## Setting the density of ZrHf2NbN4 (Cmmm): a search over strain along [001] under uniaxial stress

At which strain along [001] under uniaxial stress does the density of ZrHf2NbN4 (Cmmm) reach 11.144 g/cm³, within 0.010 g/cm³? This is answered with PBEsol calculations in the unnamed code. Runs are available only at -4.5, -3, -1.5 and 0 %.

Starting at 0 %, the calculation gives 11.005 g/cm³. The result so far is too low, and stretching a crystal usually lowers its density. This points to -3 %, which gives 11.147 g/cm³. The run at -3 % meets the target of 11.144 g/cm³ with 11.147 g/cm³, after two runs.